## Screening crystals that contain nitrogen for a target minimum direct gap

The search covers 14 crystals that contain nitrogen and looks for a minimum direct gap of 1.7 eV within 0.1 eV. Each candidate is calculated in turn with r2SCAN+SOC in VASP. All calculations use structures relaxed earlier with PBEsol.

The following table gives the mean atomic mass of every candidate, known in advance.

| candidate | mean atomic mass (u) |
|---|---|
| ScAl2N3 (P3m1) | 23 |
| Al2InN3 (P3m1) | 35 |
| BiCN2F (Cmcm) | 54 |
| ScInN2 (P3m1) | 47 |
| ScCN2F (Cmcm) | 21 |
| ScAlN2 (P3m1) | 25 |
| Y6ScInN8 (R-3m) | 50 |
| ScGaN2 (P3m1) | 36 |
| Si5GeN8 (F-43m) | 23 |
| GaInN2 (R3m) | 53 |
| Al2GaN3 (P3m1) | 28 |
| ScN (rock salt) | 29 |
| Hf5GeN8 (F-43m) | 77 |
| InN (rock salt) | 64 |

In earlier results on crystals that contain nitrogen, mean atomic masses and minimum direct gaps mostly move in opposite directions, a higher mean atomic mass going with a smaller minimum direct gap. The search relies on this. First, Al2GaN3 is calculated. Its minimum direct gap is 3.5 eV. The result lies above the target, so the search moves to a higher mean atomic mass. BiCN2F, at 54 u, gives 1.7 eV. This crystal is the one sought, and the search ends.